Biaxial strain in the (0001) plane and the volume per atom of Sc2GaInSe6 (R3)

The question addressed here is at which biaxial strain in the (0001) plane the volume per atom of Sc2GaInSe6 (R3) comes to 24.667 Å³, allowing a deviation of 0.050 Å³. Calculations with SevenNet-0, run in SevenNet, are used to answer it. Because runs are possible only at -2, -1, 0, +1 and +2 %, any setting outside this list lies beyond what the data set can address.

A first calculation at 0 % returns 24.570 Å³. The result up to here was too low. Given that stretching a crystal usually gives it more volume, the appropriate next setting was +2 %, and it gave 25.038 Å³. The target now lies between the results at 0 % and +2 %, so the next run is at +1 %, between the two, and gives 24.805 Å³. No available setting gives a result within the tolerance of the target. The two neighbouring settings 0 % and +1 % bracket 24.667 Å³, and the closer of them, 0 %, gives 24.570 Å³. A straight line between their results would reach the target at about +0.4 %.